## Selection from crystals that contain aluminium for a given effective hole mass

Which of 15 crystals that contain aluminium has an effective hole mass of 1.034 mₑ, within 0.060 mₑ? Effective hole mass is calculated one candidate at a time with AM05 in VASP. Minimum direct gap for each candidate, from earlier calculations:

| candidate | structure | minimum direct gap (eV) |
|---|---|---|
| AlGaIn2N4 | Cm | 0.595 |
| CaZrAl2O6 | P4/mmm | 2.422 |
| AlGa2As3 | I-4m2 | 0.859 |
| LuYAl2O6 | I-42m | 3.781 |
| LuYAl2O6 | Imm2 | 4.499 |
| YScAl2N4 | P4/mmm | 0.357 |
| AlGaInP3 | P3m1 | 1.141 |
| ScAlGa2O6 | R3 | 3.823 |
| Na2AlGaS4 | I-4 | 3.187 |
| Al2GaSb2As | P3m1 | 0.409 |
| Al3GaOs2 | C2 | 0.951 |
| YV2AlO8 | I-4 | 2.031 |
| AlBN2 | P3m1 | 5.073 |
| AlN | wurtzite | 4.184 |
| SrZrAl2O6 | P4/mmm | 2.320 |

Earlier results for crystals that contain aluminium show that those with a larger minimum direct gap mostly have a larger effective hole mass. This guides the choice.

1. First candidate: Al3GaOs2, effective hole mass 0.187 mₑ.
2. The result is too low, so Na2AlGaS4 follows, its minimum direct gap larger at 3.187 eV. Result 0.743 mₑ.
3. By a straight line through the last two points, the target lies near 4.357 eV in minimum direct gap. LuYAl2O6 (Imm2) (4.499 eV) is nearest and gives 1.032 mₑ.

This crystal lies within tolerance of the target, and the search is complete.